The aim is to find the biaxial strain in the (001) plane at which the mean nearest-neighbour distance of ZnHgPI (Pmm2) reaches 2.4302 Å, within 0.0020 Å. Calculations with LDA in SIESTA are used to answer this. Calculations are available only at the settings -2, -1, 0, +1 and +2 %.

A first calculation at 0 % gives a value of 2.4455 Å. The value so far is too high. Since stretching a crystal usually moves its atoms apart, the next run used -2 %, which gave 2.4297 Å.

The result falls within the tolerance, which ends the search after two runs. An interpolation between the calculated points places the exact value of 2.4302 Å at roughly -1.94 %.